Calculations with PW91 in FLEUR MaX-R8.1 were used to find which of 11 crystals that contain gallium has a band gap of 3.102 eV, within 0.200 eV. We calculated one candidate at a time. The crystal structures had been relaxed beforehand with a different method, PBEsol.

Each candidate is listed below with its known mean atomic mass.

\begin{tabular}{lrr}
\hline
candidate & structure & mean atomic mass (u) \\
\hline
LuScGa2O6 & P-3m1 & 45.5 \\
AlGaO3 & Cm & 28.9 \\
AlGa2Sb3 & I-4m2 & 88.6 \\
GaP & NiAs type & 50.3 \\
AlGaTlSb3 & P3m1 & 111.1 \\
Al3GaO6 & R3 & 24.7 \\
GaCu2Ag & F-43m & 76.2 \\
GaFe3 & Cu3Au type & 59.3 \\
Sc2AlGaO6 & R3 & 28.3 \\
Sc2GaN3 & I4/mmm & 33.6 \\
AlGa2BN4 & Pm & 29.2 \\
\hline
\end{tabular}

Earlier results for crystals that contain gallium show that those with a higher mean atomic mass mostly have a smaller band gap. This trend guides the choice of candidates.

The first calculation, for Sc2GaN3, gave 0.430 eV. The value was too low. The next candidate, Al3GaO6, has a lower mean atomic mass of 24.7 u, and it gave 4.874 eV. A linear estimate based on the last two results points to a mean atomic mass of about 28.2 u. The next candidate was therefore Sc2AlGaO6, at 28.3 u, which gave 4.302 eV. With the result above the target, we turned to AlGa2BN4, whose mean atomic mass of 29.2 u is higher. It yielded 2.588 eV. The last result fell short of the target. We therefore moved to a lower mean atomic mass and calculated AlGaO3 (28.9 u), obtaining 3.216 eV. It is therefore the crystal that was looked for. The search required five runs.